# Adjusting the number of layers to reach a target ionisation energy in PbI2 (Cmce)

At which number of layers does the ionisation energy of PbI2 (Cmce) reach 6.650 eV, within 0.010 eV? To answer this I ran calculations with rSCAN in GPAW 26.7.0. The calculations used crystal structures that had previously been relaxed with rev-vdW-DF2. The calculations can only be carried out at 1, 2, 3 and 4 layers, so the answer is limited to these settings.

I began at 4 layers, which gave 6.426 eV. 2 layers was tried next, because the first run, made at the end of the range of settings, gave a value that was too low and left candidates on one side only. It gave 6.510 eV. The direction was right, though the step was too small. A run further on, at 1 layer, gave 6.647 eV. As this is within the tolerance, no further runs were needed. The search took three runs in total.